A target minimum direct gap among crystals that contain carbon

The search covers 14 crystals that contain carbon. For each candidate, GPAW 26.7.0 calculates the minimum direct gap with GLLB-SC. The target is 11.59 eV, with a tolerance of 0.40 eV. HSE06+D3 was used for an earlier relaxation of the crystal structures.

For all candidates, the mean atomic mass is known in advance. It is listed in the following table.

```
candidate        mean atomic mass (u)
CS2 (rutile)                     25.4
Te2C (P4_2/mnm)                  89.1
Se2C (rutile)                    56.7
CS2 (Cmce)                       25.4
CO2 (rutile)                     14.7
HgH6C2 (P2_1/c)                  25.6
PH2SeC8F3 (P-1)                  17.7
CS2 (P4_2/mnm)                   25.4
ZnH6C2 (P2_1/c)                  10.6
CO2 (P4_2/mnm)                   14.7
Se2C (P4_2/mnm)                  56.7
H3SeC4 (P2_1/c)                  16.3
Se2C (Pnma)                      56.7
HC5SIO (P2_1/c)                  26.2
```

For crystals that contain carbon, earlier results show a trend. Where the mean atomic mass is higher, the minimum direct gap is mostly smaller. The choice of candidates follows this trend.

Candidate one is H3SeC4. It yields 3.75 eV. The value falls short of the target. A crystal with a lower mean atomic mass is chosen next: CO2 (rutile), at 14.7 u. It gives 11.62 eV. This is the crystal the search was looking for. It was found after two runs.